**Which pressure gives the target lattice parameter a for Zn2CdP2 (P-42m)**

Using Quantum ESPRESSO 7.5 with PBEsol, I looked for the pressure at which the lattice parameter a of Zn2CdP2 (P-42m) came to 5.64 Å, allowing a deviation of 0.01 Å. Only the settings 0, 5, 10 and 15 GPa were available for runs, so I could not check anything in between.

At 0 GPa, the first result was 5.75 Å. Since pressure usually shortens the lattice parameters and the current value was too high, the next run went to 10 GPa. That run gave 5.55 Å.

Drawing a straight line through the last two results put the target at roughly 5.5 GPa, so I ran the closest available setting, 5 GPa. It gave 5.64 Å. That was within the tolerance of the target, so the search stopped there.